## Tuning the density of NaTaO3 (cubic perovskite) by share of Ta replaced by Sb

We determine the share of Ta replaced by Sb at which the density of NaTaO3 (cubic perovskite) reaches 5.2 g/cm³, within 0.1 g/cm³, using SevenNet-l3i5 calculations in SevenNet 0.13.0. Calculations are available only at 0, 33.3, 66.7 and 100 %.

The calculation at 0 %, the starting point, gives 6.6 g/cm³.

Because the first run, at the end of the range, produced a value above the target, the search continued on the only side left. The run at 33.3 % gave 6.2 g/cm³.

The last step moved in the right direction but not far enough, so the next run is at 100 %, further on. It gives 5.2 g/cm³.

This result lies within the tolerance, which ends the search after three runs.

For reference, the table gives all runs in the sequence in which they were performed.

```
share replaced (%)  density (g/cm³)
0                               6.6
33.3                            6.2
100                             5.2
```